Setting the mean nearest-neighbour distance of TaReTe2S2 (P3m1) through the biaxial strain in the (0001) plane

The biaxial strain in the (0001) plane is sought at which the mean nearest-neighbour distance of TaReTe2S2 (P3m1) reaches 2.5396 Å, within 0.0007 Å. This is answered by calculations with PBE+D3(BJ) in VASP. The runs are limited to -1.5, -0.75, 0, +0.75 and +1.5 %.

The search is started at +1.5 %. The result is 2.5416 Å. 0 % is chosen next. The reason is that the current value is too high and stretching a crystal usually moves its atoms apart. The run at 0 % gives 2.5347 Å. By a linear estimate, about +1.07 % is needed. This is rounded to +0.75 %. There, 2.5379 Å is obtained. No setting meets the tolerance. The target of 2.5396 Å lies between the results of +0.75 % and +1.5 %, which are neighbours among the available settings. Neither result is close enough. The nearest is obtained with +0.75 %, at 2.5379 Å. A straight line between the two results reaches the target at about +1.09 %.